# MgHgS2 (P-4m2): share of S replaced by Se required for a target volume per atom

The aim is the share of S replaced by Se that brings the volume per atom of MgHgS2 (P-4m2) to 27.55 Å³, within 0.20 Å³. Calculations with PBEsol in VASP answer this. Computations were restricted to 0, 25, 75 and 100 %.

We start at 0 %, which gives 23.91 Å³. The first run, at the limit of the available settings, gave too low a value. Only the settings on one side are left, and 25 % is tried next: 24.76 Å³. Continuing in the same direction to 75 % gives 26.56 Å³, as the last step was not large enough. The last step went the right way but not far enough, so the next run is at 100 %, further on. It gives 27.51 Å³. This meets the target within tolerance, which ends the search.